**Finding the biaxial strain in the (111) plane that gives Cr2CuO4 (spinel) the wanted volume per atom**

Goal: the biaxial strain in the (111) plane that brings the volume per atom of Cr2CuO4 (spinel) to 10.64 Å³, within 0.01 Å³. Each run is a calculation with PBE in VASP. Runs are possible only at the following settings: -0.75, 0, +0.75 and +1.5 %.

Starting at 0 %, the calculation gives 10.48 Å³. The value so far is too low. Since stretching a crystal usually gives it more volume, the next run moves to +0.75 %, which gives 10.56 Å³. The straight line through the two latest points crosses the target at roughly +1.50 %. At +1.5 %, the nearest setting, the value is 10.64 Å³. The result is within the tolerance, so no further runs are needed. The search took three runs in total.